Our goal here: a volume per atom of 11.32 Å³ for TaNbN2 (P-6m2), within 0.01 Å³, by choosing the right strain along [11-20] under uniaxial stress. All runs are done with PET-OMat-S in UPET. The settings we are able to run are 0, +1.5, +3 and +4.5 %, and no others.

We start at 0 % and get 11.03 Å³. We know that stretching a crystal usually gives it more volume. With the current value too low, that points towards +1.5 %, and the run there gives 11.12 Å³. Fitting a straight line to the last two points gives about +4.8 %. The closest setting we can use is +4.5 %, with a result of 11.32 Å³. This is within the tolerance of the target, so the search stops here.